The target is an electron affinity of 4.42 eV, with a tolerance of 0.07 eV, and the candidates are 9 films with (110) faces. Their electron affinity is calculated individually with LDA in GPAW 26.7.0. The geometries on which these values rest were obtained by relaxation with PBEsol. Values of the band gap are available for every candidate from prior calculations. They are given in the table.

```
candidate      crystal structure                   film  band gap (eV)
CdO(110)             zinc blende                 10.7 Å           0.40
Hg2SeS(110)               Pmc2_1                 11.0 Å           0.40
K2HgO2(110)               I4/mmm                  8.3 Å           2.20
Sc2Si2O7(110)               C2/m                 15.2 Å           4.00
ZrSiO4(110)                    –  9 Å, O at the surface           4.22
InAs(110)            zinc blende                  6.4 Å           0.37
MgCdTe2(110)               I-42d                  4.6 Å           2.48
GaN(110)             zinc blende                  4.8 Å           1.29
Mg2Sn(110)          antifluorite                  9.5 Å           0.28
```

Within films with (110) faces, those with a larger band gap have in earlier results mostly shown a smaller electron affinity. The next candidate is chosen with this in mind.

1. The search begins with Hg2SeS(110). Its electron affinity is 5.21 eV.
2. This is too high, so a crystal with a larger band gap is taken next: GaN(110), with a band gap of 1.29 eV. It gives 4.60 eV.
3. Too high a result calls for a larger band gap. The candidate K2HgO2(110), at 2.20 eV, gives 2.30 eV.

No match was found. The band gap of the wanted crystal should fall between 1.29 eV and 2.20 eV, judging by the results so far and the guiding rule, and no candidate left untried lies in that interval. Among the crystals computed in three runs, GaN(110) came closest, with 4.60 eV.